### Tuning the volume per atom of Cu3N (ReO3 type) by biaxial strain in the (110) plane

For Cu3N (ReO3 type), the question was at which biaxial strain in the (110) plane its volume per atom would equal 12.891 Å³, to within 0.020 Å³. Runs with LDA in VASP were made to answer it. Runs could be performed only at -1.6, -0.8, 0, +0.8 and +1.6 %.

The first run, at 0 %, gave 12.970 Å³. The result up to this point had been too high. As stretching a crystal usually gives it more volume, −0.8 % lay on the side that should correct this, and it gave 12.880 Å³. Since this fell within the tolerance, the search stopped after two runs.